The aim is to find the biaxial strain in the (0001) plane at which the volume per atom of Li2AgHF2 (P-3m1) reaches 9.86 Å³, to within 0.02 Å³. Calculations with PBEsol in the unnamed code are used for this. Only the following settings can be calculated: -2.25, -1.5, -0.75 and 0 %.

The search starts at 0 %, which gives 9.97 Å³. Current value: too high. As stretching a crystal usually gives it more volume, the search turns to −0.75 %, which returns 9.86 Å³. The result is close enough to the target, and no further runs are needed.